The question addressed here is which of 14 crystals that contain titanium reaches a density of 11.2 g/cm³, allowing a deviation of 0.3 g/cm³. Candidates were calculated singly with MACE-MPA-0 in MACE 0.3.16.

For every candidate, the mean atomic mass is known beforehand and given below.

```
candidate  structure  mean atomic mass (u)
TiTa2C3        P-3m1                  74.3
Mg2ZrTiO6       I4/m                  28.4
Ti2Ta3C5        C2/m                  69.9
CdTiO3        Pna2_1                  41.7
TiCo2W        P4/mmm                  87.4
Ti4CuPd       P4/mmm                  60.2
TiAg2WS6          R3                  64.0
Ti3AlRh4       Im-3m                  72.8
BaHfTi2O7       Imma                  47.6
HfTiMo2N2         Pm                  74.4
TiAl2       I4_1/amd                  33.9
TiNb7N8         Pmmm                  50.6
KScTi2O6      P4/mmm                  27.6
TiV         I4_1/amd                  49.4
```

The selection is guided by earlier results for crystals that contain titanium: in these, a higher mean atomic mass mostly goes with a higher density. A first calculation on TiAg2WS6 yields 5.4 g/cm³. The next candidate is HfTiMo2N2, selected for its higher mean atomic mass of 74.4 u, since the previous value was too low. Its result is 9.7 g/cm³. As the result falls short of the target, the search moves to a higher mean atomic mass. The next candidate, TiCo2W (87.4 u), yields 11.1 g/cm³. The result falls within the tolerance, so this crystal is the one that was looked for, and the search ends after three runs.